Target: a refractive index of 1.772, within 0.060. Candidates: 13 crystals of two elements. Method: PBE+D3 in Quantum ESPRESSO, one calculation per candidate. From previous calculations, the band gap of every candidate is known. The table lists them.

```
candidate    structure  band gap (eV)
AlP        zinc blende          1.595
KH           rock salt          3.440
LiI          rock salt          4.359
LiCl         rock salt          6.482
Al2O3             R-3c          5.956
NaCl         rock salt          5.066
AlSb       zinc blende          1.255
MgS          rock salt          2.801
BN         zinc blende          4.476
LiBr         rock salt          5.094
MgBr2        CdI2 type          4.307
CaTe         rock salt          1.440
AlAs       zinc blende          1.470
```

Among crystals of two elements, a larger band gap has mostly gone with a lower refractive index in earlier results. That is used here to pick candidates.

1. We start with AlSb. Its refractive index comes out at 3.442.
2. The result is above the target. Moving to a larger band gap, we try LiCl (6.482 eV), which gives 1.732.

The candidate LiCl meets the target with 1.732, after two runs.